We seek, among 15 crystals that contain arsenic, a crystal whose band gap is 3.66 eV, to within 0.20 eV. Candidates are calculated one after another with HSE06@PBE in GPAW. The crystal structures had been relaxed beforehand with a different method, PBEsol.

The table below lists the mean atomic masses of the candidates, which are already known.

| candidate | structure | mean atomic mass (u) |
|---|---|---|
| MgBe2As2 | P-3m1 | 38 |
| Ba3As2O8 | R-3m | 53 |
| CsHgAs3O6 | R3 | 59 |
| LiAsSe2 | Cm | 60 |
| KTlAs2F12 | P-1 | 39 |
| B2SbAs | P-4m2 | 55 |
| GaAsO4 | P3_121 | 35 |
| Al8SbAs7 | Pmm2 | 54 |
| Mg2HfSiAs4 | I-4 | 69 |
| GaB2SbAs2 | I-4m2 | 60 |
| Na2MgZnAs2 | P-4m2 | 48 |
| Mg3SbAs | C2/m | 54 |
| YAl2Ga2InAs6 | Cm | 71 |
| Nb4AsP3O16 | P1 | 33 |
| LiMgAs | half-Heusler | 35 |

Among crystals that contain arsenic, a higher mean atomic mass has in earlier results mostly gone together with a smaller band gap. The search draws on this tendency.

A first calculation for MgBe2As2 gives a band gap of 0.98 eV. This is too low, so a crystal with a lower mean atomic mass comes next. It is Nb4AsP3O16, with a mean atomic mass of 33 u, and it gives 3.65 eV. The result falls within the tolerance around the target. This crystal is therefore the one looked for, found after two runs.